We seek the biaxial strain in the (110) plane that brings the Fermi velocity of GaRu (CsCl type) to 4.74 ×10⁵ m/s. The tolerance is 0.01 ×10⁵ m/s. Calculations use PBEsol in the unnamed code. Calculations are available only at -1, 0, +1 and +2 %.

Run one uses 0 % and gives 4.82 ×10⁵ m/s. The result is too high. To find the direction, we run at -1 % and obtain 4.87 ×10⁵ m/s.

A straight line through the last two points meets the target near +1.6 %. We take +2 %, the nearest setting, which gives 4.65 ×10⁵ m/s. The last two runs suggest, by a straight line, about +0.8 %. The closest setting we can use is +1 %. It yields 4.74 ×10⁵ m/s. This meets the target of 4.74 ×10⁵ m/s: at +1 %, the value is 4.74 ×10⁵ m/s. The search took four runs.